At which biaxial strain in the (001) plane does the volume per atom of PbTiO3 (P4mm) reach 12.791 Å³, within 0.030 Å³? Calculations with PBEsol in VASP 6.6.1 answer this. The available settings are -3, -2, -1 and 0 %, and no other values can be run.

We start at 0 %. The result is 12.586 Å³. Next comes -2 %, which gives 12.972 Å³. It is chosen because the first run, made at the extreme setting, gave a value that was too low, so only settings on the opposite side are left to try. A linear estimate based on the last two runs gives about -1.1 %. Running at the nearest setting, -1 %, yields 12.776 Å³. That result is close enough to 12.791 Å³, and the search stops after three runs.

The table below lists every run described above, in the order in which it was made.

| strain (%) | volume per atom (Å³) |
|---|---|
| 0 | 12.586 |
| -2 | 12.972 |
| -1 | 12.776 |